Target for this search: a density of 5.90 g/cm³ for CdGeBr2O2 (Pmm2), within 0.03 g/cm³, set by choosing the pressure. The runs are done with LDA in SIESTA. Runs are possible only at the following settings: 0, 1.5, 3 and 6 GPa.

Starting at 6 GPa, the calculation gives 6.25 g/cm³. Our value at this stage is too high, and pressure raises the density. The next setting is therefore 3 GPa, with a result of 6.04 g/cm³. Using a straight line through the two latest results gives about 1.0 GPa, and the run at 1.5 GPa, the nearest setting, gives 5.91 g/cm³. That is close enough to 5.90 g/cm³, and the search stops after three runs.